**Data for Al2CS (R3m): band gap against biaxial strain in the (0001) plane**

The biaxial strain in the (0001) plane at which the band gap of Al2CS (R3m) comes to 0.636 eV, within 0.010 eV, is sought. Calculations were performed with PBE+D3 in Quantum ESPRESSO. Prior to these calculations, all structures were relaxed with PBE. No settings other than -3.6, -2.4, -1.2 and 0 % were considered in the calculations.

At 0 %, the first run yields 0.918 eV. A value that was too high was obtained in the first run, which used one of the two extreme settings. The remaining candidates all lay on one side, and -1.2 % was taken next. The result was 0.838 eV. The target is estimated at about -4.2 % by a straight line through the two latest runs. The nearest setting that can be used is -3.6 %, and it gives 0.643 eV. The target 0.636 eV is thereby reached within the tolerance, and no further runs were made.

For reference, all runs are collected below in the order in which they were performed.

```
strain (%)  band gap (eV)
0                   0.918
-1.2                0.838
-3.6                0.643
```